Which of 12 crystals of space group I-4m2 that contain oxygen has a Debye temperature of 397.62 K within 10.00 K? Debye temperature is calculated one candidate at a time with r2SCAN in the unnamed plane-wave code. From previous calculations, the candidates have the following volumes per atom:

```
candidate	volume per atom (Å³)
TiSnO4	12.61
Li2ScInO4	10.53
Th2SiGeO8	13.94
LuNbSi2O8	10.84
LuNbSiGeO8	11.26
ZrHfO4	14.18
ZrGeO4	12.40
LaNbSiGeO8	12.24
Sc2AsPO8	11.02
LaNbSi2O8	11.87
LuNbGe2O8	11.69
Lu2VAsO8	12.66
```

The search is guided by earlier results for crystals of space group I-4m2 that contain oxygen: where the volume per atom is larger, the Debye temperature is mostly lower.

1. Lu2VAsO8 first. Its Debye temperature comes out as 442.22 K.
2. The value is above the target, so the next candidate has a larger volume per atom. This is Th2SiGeO8 (13.94 Å³), which gives 402.24 K.

Match found after two runs: this crystal meets 397.62 K within tolerance.